For MgZn2Te3 (P3m1), the biaxial strain in the (11-20) plane is to be found at which the in-plane stress comes to −0.68 GPa, with a tolerance of 0.10 GPa. The runs are done with r2SCAN in VASP 6.6.1. Runs can be performed at the following settings only: -1.6, -0.8, +0.8 and +1.6 %.

First, −1.6 % is tried. This gives −1.30 GPa. It is known that more stretching needs more tensile stress. With the current value too low, the search was therefore moved to +0.8 %, which gave 0.66 GPa. Linear estimation from the last two runs points to about −0.84 %, so −0.8 % is used as the nearest setting. This yields −0.66 GPa. The target of −0.68 GPa is reached within the tolerance. No further settings were tried.